# Searching crystals that contain carbon for a wanted density

Among 14 crystals that contain carbon, we looked for one with a density of 2.32 g/cm³, within 0.10 g/cm³. The density was calculated with PBE+D3(BJ) in CP2K 2026.2, candidate by candidate. For each candidate, the mean atomic mass was known in advance. The table gives it.

| candidate | structure | mean atomic mass (u) |
|---|---|---|
| SiC | Pnnm | 20 |
| SiGe5SnC5 | Pm | 48 |
| Si2GeC | R3m | 35 |
| SiC | P3m1 | 20 |
| SiC | R3m | 20 |
| Ba3C | P6_3/mcm | 106 |
| Sn7C | P-43m | 105 |
| SiC | P6_3/mmc | 20 |
| Sn2C | I4_1/amd | 83 |
| Si2Ge5C5 | Pm | 40 |
| Si2GeC | Pmn2_1 | 35 |
| LiAlH2CO5 | Imma | 13 |
| Ge3C | P3m1 | 57 |
| Si4GeC3 | P-4m2 | 28 |

We relied on a trend seen in crystals that contain carbon. Where the mean atomic mass was higher, the density was mostly higher too. The next candidate was picked on that basis. A first calculation on Si4GeC3 gave a density of 3.75 g/cm³. This was too high. We picked SiC (Pnnm), with a lower mean atomic mass of 20 u. The result was 3.10 g/cm³. Above the target. A crystal with a lower mean atomic mass was needed. We took LiAlH2CO5 (13 u), which gave 2.31 g/cm³. That result lay within the tolerance. This was the crystal looked for, found after three runs.